**Biaxial strain in the (100) plane required for a given mean nearest-neighbour distance of Cd3Ni4Si3 (Pm)**

This section determines, by PBEsol calculations in VASP, the biaxial strain in the (100) plane that brings the mean nearest-neighbour distance of Cd3Ni4Si3 (Pm) to 2.404 Å within 0.001 Å. Only the settings 0, +0.8, +1.6 and +2.4 % can be computed.

Run 1: at +0.8 %, result 2.399 Å.

Present result: too low. Relevant relation: stretching a crystal usually moves its atoms apart. Next setting: +1.6 %. Result at +1.6 %: 2.405 Å. With this result the target of 2.404 Å is reached within the tolerance, and the search stops.